### Band gap of WO3 (ReO3 type) as a function of strain along [001] under uniaxial stress

Target: a band gap of 2.08 eV ± 0.01 eV for WO3 (ReO3 type). Setting varied: strain along [001] under uniaxial stress. Method: HSE06@PBE in GPAW. Before the property calculations, each structure was relaxed with PBEsol. Runs are available only at -4.5, -3, -1.5 and 0 %.

At 0 %, the starting point, the result is 2.17 eV. The starting run, at the edge of the range, returned a value above the target. This leaves settings on a single side. The run with −1.5 % follows and yields 2.14 eV.

The last two results, joined by a straight line, point to about −4.5 %. We run the nearest available setting, −4.5 %, and obtain 2.08 eV. This is within the tolerance, and the search ends.